Using PBE+D3(BJ) in VASP, we seek the share of Se replaced by Te for which the mean nearest-neighbour distance of PtSnSe2S2 (P3m1) comes to 2.5841 Å, allowing a tolerance of 0.0060 Å. Because the runs could be performed only at 0, 37.5, 50, 87.5 and 100 %, the search for the wanted value is restricted to these settings.

The search opens with a run at 100 %, which gives 2.6614 Å. With the first run at a limit of the range and its value too high, the search could move in one direction only. It turned next to 87.5 %, and the result was 2.6389 Å. The straight line through the two latest points crosses the target at about 57 %, and the nearest available setting, 50 %, yields 2.5947 Å. Drawing a straight line through the last two results places the target near 41 %. The run at 37.5 %, the nearest possible setting, gives 2.5805 Å. The result falls within the tolerance, which ends the search after four runs.